Searching crystals that contain zinc for a given band gap

Among 13 crystals that contain zinc, one with a band gap of 0.72 eV is sought, within 0.09 eV. The band gap comes from r2SCAN runs in the unnamed code, one candidate after the other. Before these calculations, each structure was relaxed with PBE.

The mean atomic mass of each candidate is already known:

```
candidate          mean atomic mass (u)
MnZnPd4 (P2_1/m)                     91
CsLiZnF4 (P4/mmm)                    40
Mg2ZnCuO4 (Amm2)                     30
ZnPt3S6 (Cmmm)                       84
MgZn2O3 (P-3m1)                      34
ZnSnO3 (C2/m)                        46
MgZnSi2P4 (P2_1)                     34
ZnCdTeSe (R3m)                       96
ZnPb (CsCl type)                    136
ZnNiSn8 (C222)                      107
Zn2Cu5 (R-3m)                        64
Zn2SnO4 (Pbam)                       45
Zn3P2 (P4_2/nmc)                     52
```

Earlier results for crystals that contain zinc show that those with a higher mean atomic mass mostly have a smaller band gap. This guides the choice of candidate.

ZnPt3S6 comes first. Its band gap is 0.00 eV. Too low. Next comes Zn2Cu5, with a lower mean atomic mass of 64 u. Result: 0.00 eV. The last result is too low. A lower mean atomic mass points to ZnSnO3 (46 u), which gives 2.10 eV. The last two results, joined by a straight line, reach the target at a mean atomic mass of about 58 u. Of those left, Zn3P2 (52 u) is closest. It gives 0.67 eV. That matches 0.72 eV within the tolerance. The search stops after four runs.